# Search over the strain along [001] under uniaxial stress for a target volume per atom of TiVSi3Ge (C2)

At which strain along [001] under uniaxial stress does the volume per atom of TiVSi3Ge (C2) come to 13.47 Å³, within 0.01 Å³? This is determined with PET-MAD-S 1.6 in UPET. Calculations are available for -1.6, -0.8, 0, +0.8 and +1.6 % only.

A first run at −0.8 % gives 13.54 Å³. The result is too high, and stretching a crystal usually gives it more volume. The next setting is therefore −1.6 %, for which 13.47 Å³ is obtained. This result lies within the tolerance, so no further runs are made.